Goal: a mean nearest-neighbour distance of 2.170 Å for TiTaC2 (Pmmn), within 0.001 Å, by tuning the strain along [100] under uniaxial stress. Calculations: PBEsol in the unnamed plane-wave code. For this, I am restricted to runs at 0, +0.8, +1.6 and +2.4 %.

I started at +1.6 % and got 2.179 Å. The current value is too high, and stretching a crystal usually moves its atoms apart. That points me to 0 %, which came out at 2.170 Å. That matches 2.170 Å within tolerance. Done.